Searching crystals of space group P6_3mc that contain carbon for a target formation energy

Among 13 crystals of space group P6_3mc that contain carbon, we searched for one with a formation energy of -0.530 eV/atom, within 0.050 eV/atom, calculating the formation energy with PBEsol in the unnamed plane-wave code for one candidate at a time.

Values of the mean nearest-neighbour distance from earlier calculations were available for all candidates and are given below.

| candidate | mean nearest-neighbour distance (Å) |
|---|---|
| SnC | 2.1776 |
| WC | 1.9996 |
| TaBC2 | 1.7729 |
| TaCrAlC | 2.1832 |
| SiC | 1.8845 |
| TiSiC2 | 1.9124 |
| ZrSiC2 | 1.9500 |
| TiAlWC | 2.2618 |
| CrAlMoC | 2.1648 |
| TiTaAlC | 2.2978 |
| HfSiC2 | 1.9449 |
| Zr2Mo2SiC3 | 2.2452 |
| YGaCO | 2.0521 |

Candidates were chosen according to earlier findings for crystals of space group P6_3mc that contain carbon, in which a larger mean nearest-neighbour distance mostly accompanied a lower formation energy. First, -0.353 eV/atom was obtained for TaCrAlC. As the result was too high, Zr2Mo2SiC3 followed, with a larger mean nearest-neighbour distance of 2.2452 Å. It gave -0.540 eV/atom. The result met the target of -0.530 eV/atom within the tolerance, and this crystal was taken as the one sought.